For Si2GeCO8 (P3), find the pressure that gives a minimum direct gap of 4.55 eV, within 0.02 eV. Method PBEsol+D3(BJ), program SIESTA. Geometries come from an earlier relaxation with PBE. Runs are possible only at 0, 5, 10 and 15 GPa.

At 0 GPa the result is 4.06 eV. Since the first run already sat at an end of the range and came out too low, the search can only move the other way. 5 GPa gives 4.33 eV. A straight line through the last two runs reaches the target near 9.1 GPa. The nearest available setting is 10 GPa, which gives 4.49 eV. The last step helped but fell short, so 15 GPa is next, giving 4.58 eV. No setting meets the target. The target of 4.55 eV lies between the results for 10 GPa and 15 GPa, but neither is within tolerance. Closest is 15 GPa, with 4.58 eV. A straight line between the two results reaches the target at about 13.3 GPa.